The task is to determine the strain along [110] under uniaxial stress that brings the volume per atom of CdSe (zinc blende) to 26.901 Å³, allowing a deviation of 0.007 Å³. Each run is an LDA calculation in GPAW. Consider only -1, -0.5, 0, +0.5 and +1 %, since runs at any other setting are not possible here.

The first run, at -0.5 %, gives 26.944 Å³.

The value so far is too high. Since stretching a crystal usually gives it more volume, the next setting is -1 %. It gives 26.905 Å³.

This lies within the tolerance, and the search ends.